Among 11 crystals that contain magnesium, a crystal is sought whose effective electron mass is 0.30 mₑ, within 0.01 mₑ. Each candidate is calculated in turn with LDA, using SIESTA. Structural relaxation had been carried out earlier with PBE, not with the method of these calculations. Earlier calculations give the minimum direct gap of each candidate, listed below.

```
candidate,minimum direct gap (eV)
MgZn3O4 (P3m1),1.249
MgZnSn2O6 (Pmc2_1),1.314
MgZnSi2O6 (Pmc2_1),4.452
MgCd2PbO4 (Amm2),1.519
Mg2ScGa3O8 (Cm),2.394
MgZnGe2O6 (Pmc2_1),2.147
MgZn2O3 (Cm),1.487
Mg5SeS4 (R3m),2.615
Mg2Cd3Te4S (Cm),0.991
MgCd3HgTe5 (Imm2),0.422
MgGeO3 (I4/mcm),1.962
```

Within crystals that contain magnesium, earlier data show that crystals with a larger minimum direct gap mostly also have a larger effective electron mass. This is used to direct the search. First, MgCd3HgTe5 is calculated, giving 0.04 mₑ. The result falls short of the target, so the search turns to a larger minimum direct gap. With MgGeO3, whose minimum direct gap is 1.962 eV, the value is 0.30 mₑ. This crystal is the one sought, and the search ends here.